## Strain along [11-20] under uniaxial stress as a control on the mean nearest-neighbour distance of W2Mo2Te3Se5 (P3m1)

I sought the strain along [11-20] under uniaxial stress at which the mean nearest-neighbour distance of W2Mo2Te3Se5 (P3m1) comes to 2.5908 Å with a tolerance of 0.0007 Å, running rev-vdW-DF2 calculations in VASP at several settings. Calculations are available only at the following settings: -3, -2, -1 and 0 %.

A first calculation at 0 % yields 2.5958 Å. It is known that stretching a crystal usually moves its atoms apart. With the current value too high, this points me towards -2 %, where the result is 2.5858 Å. Drawing a straight line through the two most recent points, I expect the target at about -1.0 %. The nearest setting I can use is -1 %, giving 2.5907 Å. That is close enough to 2.5908 Å, and the search is complete.